# Looking through crystals that contain hafnium for a given band gap

We're looking among 11 crystals that contain hafnium for one with a band gap of 0.90 eV, give or take 0.10 eV. Each candidate is calculated with WC in ABINIT, one after the other. We took the structures as relaxed with PBE and then ran the calculations on them. The mean atomic mass of every candidate is known in advance, so here it is.

| candidate | structure | mean atomic mass (u) |
|---|---|---|
| BaSrZrHfO6 | F-43m | 59.1 |
| ZrHfGe2O8 | C222 | 45.2 |
| HfWN2 | P-6m2 | 97.6 |
| HfGeO4 | P-4m2 | 52.5 |
| HfTiO4 | P-4m2 | 48.4 |
| Sr2HfTiO6 | P4/mmm | 49.8 |
| HfTi2WSi4 | Pm | 71.3 |
| ZrHf | CsCl type | 134.9 |
| HfGeO4 | I-4m2 | 52.5 |
| Y2HfTiO7 | C2/m | 46.9 |
| Sr2HfSnO6 | C2/m | 56.8 |

We can lean on what is known for crystals that contain hafnium. There, those with a higher mean atomic mass have mostly shown a smaller band gap, and this guides the choice. The first candidate is Y2HfTiO7, which gives 4.19 eV. Since that's too high, we look for a higher mean atomic mass. For HfWN2 the mean atomic mass is 97.6 u, and the result is 0.00 eV. Since that's too low, we look for a lower mean atomic mass. For HfTi2WSi4 the mean atomic mass is 71.3 u, and the result is 0.00 eV. The value is below the target, so we move to HfGeO4 (P-4m2), with its lower mean atomic mass of 52.5 u. It gives 0.86 eV. This result falls within the tolerance, which makes this crystal the one being looked for.